# Screening films that contain arsenic for a wanted electron affinity

The aim is to find which of 11 films that contain arsenic has an electron affinity of 3.51 eV, within 0.04 eV. The electron affinity is calculated for one candidate at a time with PBE0@PBE in GPAW 26.7.0. Before these calculations, the structures were relaxed with a different method, LDA.

Earlier calculations give the following values of band gap for the candidates.

| candidate | crystal structure | film | band gap (eV) |
|---|---|---|---|
| Ga2InAs3(100) | Imm2 | 6.1 Å | 1.5 |
| Al2InAs3(100) | I-4m2 | 8.2 Å | 2.3 |
| In2SbAs(110) | – | 9 Å, As at the surface | 1.8 |
| LiBeAs(001) | P4/nmm | 18.2 Å | 2.4 |
| Al3GaSbAs3(010) | Cm | 10.2 Å | 1.8 |
| B3SbAsP(11-20) | P3m1 | 6.8 Å | 1.6 |
| Ga3AlAs4(010) | Cm | 4.0 Å | 3.2 |
| ZnGeAs2(110) | I-42d | 7.9 Å | 1.6 |
| AlGaSbAs(11-20) | R3m | 8.3 Å | 2.0 |
| Al3Sb2As(010) | Imm2 | 19.0 Å | 1.8 |
| In5Sb3As2(110) | – | 11 Å, As at the surface | 1.6 |

Earlier results for films that contain arsenic show that those with a larger band gap mostly have a smaller electron affinity. This was used to guide the choice of the next candidate.

The first candidate is LiBeAs(001), and its electron affinity comes out as 1.45 eV.

The value lies below the target. The next candidate, Ga2InAs3(100), has a smaller band gap of 1.5 eV and gives 4.15 eV.

Because this is too high, we move to a larger band gap and calculate In2SbAs(110), whose band gap is 1.8 eV. This gives 3.56 eV.

The value lies above the target. The next candidate, AlGaSbAs(11-20), has a larger band gap of 2.0 eV and gives 3.54 eV.

The result matches the target of 3.51 eV within the tolerance, so this crystal is the one sought.